At which thickness of a film with (100) faces does the band gap of SiO2 (rutile) reach 4.82 eV, to within 0.01 eV? Calculations with PBE in CP2K are used to find out. Calculations can be run only at the following settings: 4.2, 8.5, 12.7 and 16.9 Å.

We begin at 12.7 Å, which gives 4.70 eV. The value is too low. A single run cannot tell us in which direction to move, so we try 16.9 Å next, which gives 4.69 eV.

Going in that direction made matters worse. A run at 4.2 Å, on the other side, gives 4.82 eV. The value lies inside the tolerance, so the search finishes with three runs.